A crystal with a shear modulus of 74 GPa (tolerance 7 GPa) is sought among 10 crystals that contain carbon. Each candidate is calculated in turn, using MACE-MPA-0 in MACE. For reference, the volume per atom of each candidate, known from previous calculations, is tabulated here.

| candidate | structure | volume per atom (Å³) |
|---|---|---|
| Nb2CrCN2 | P-3m1 | 10.177 |
| In2CS | P3m1 | 20.993 |
| Zr3Ti3V2C4N4 | P2/m | 10.750 |
| HfAlWC | R3m | 15.015 |
| Ti2W3SiC6 | P-62m | 11.733 |
| HfTa2MoC4 | R3m | 11.253 |
| WMo5C6 | Amm2 | 10.281 |
| ZrTi2VC2N2 | P2/m | 10.341 |
| Ta5Nb3C8 | R-3m | 11.286 |
| Hf5As4C | R-3m | 18.096 |

Earlier results for crystals that contain carbon show that those with a larger volume per atom mostly have a lower shear modulus. This trend, which holds for crystals that contain carbon, was used to guide the choice.

WMo5C6 is calculated first: 164 GPa. This is too high, so a crystal with a larger volume per atom is taken next: HfAlWC, with 15.015 Å³. It gives 76 GPa. This crystal is the one sought, and the search ends here.